# Worked exercise: searching crystals that contain tungsten for a given formation energy

The task is to find, among 10 crystals that contain tungsten, one whose formation energy is −0.260 eV/atom to within 0.040 eV/atom. Each candidate is calculated in turn with PET-MAD-S 1.6 in UPET 0.3.1.

From earlier calculations we already know the volume per atom of every candidate. These values are collected in the following table.

```
candidate   structure  volume per atom (Å³)
AlW3            Fm-3m                15.581
TaWSiC           P3m1                13.070
Nb2WCN2          P3m1                10.824
AgRu5WMo         Amm2                14.291
ZrTi2WSi8        Amm2                14.591
TaAl6W          P-6m2                15.260
W2MoSi3Ge3       I4mm                14.165
Ti2Al12WMo     I4/mmm                15.102
TiWCN            Pmm2                10.196
TiW             Fd-3m                16.138
```

We can be guided by a trend seen before in crystals that contain tungsten: those with a larger volume per atom mostly have a higher formation energy. Starting with AlW3, we find a formation energy of 0.143 eV/atom. Since the value is too high, we look for a smaller volume per atom. W2MoSi3Ge3, at 14.165 Å³, gives −0.137 eV/atom. Drawing a straight line through the last two points, we expect the target near a volume per atom of 13.543 Å³. The closest remaining candidate is TaWSiC, at 13.070 Å³, which yields −0.265 eV/atom. That matches the target of −0.260 eV/atom, and the search is complete.